### The mean nearest-neighbour distance of crystals that contain phosphorus and the choice of a candidate

Which of 11 crystals that contain phosphorus has a mean nearest-neighbour distance of 2.5366 Å, within 0.0200 Å? The mean nearest-neighbour distance is calculated with SevenNet-0 in SevenNet 0.13.0 for one candidate at a time. The mean atomic mass of each candidate is already known and is listed below.

| candidate | mean atomic mass (u) |
|---|---|
| Ga2SbP (P-4m2) | 73.0 |
| Ba4Mg2P3Cl3 (C2/m) | 66.4 |
| EuZnAlP2 (P2_1/m) | 61.3 |
| Mn3Cu3Sb2P (P3m1) | 70.0 |
| AlB2AsP2 (I-4m2) | 30.9 |
| CoP (Pnma) | 45.0 |
| In5Sb3P2 (I-4m2) | 100.1 |
| Al2GaIn2P5 (R3m) | 50.8 |
| Y2TaP3O (Immm) | 66.8 |
| Ga3InP4 (R3m) | 56.0 |
| Ga2In2As3P (R3m) | 78.1 |

Among crystals that contain phosphorus, a higher mean atomic mass has mostly gone together with a larger mean nearest-neighbour distance in earlier results, and the choice of candidates follows this trend.

In5Sb3P2 is taken first, with a result of 2.7194 Å. The result is too high. The next candidate therefore has a lower mean atomic mass: Ga2In2As3P, at 78.1 u, which gives 2.5284 Å. This crystal is therefore the one sought, and the search ends.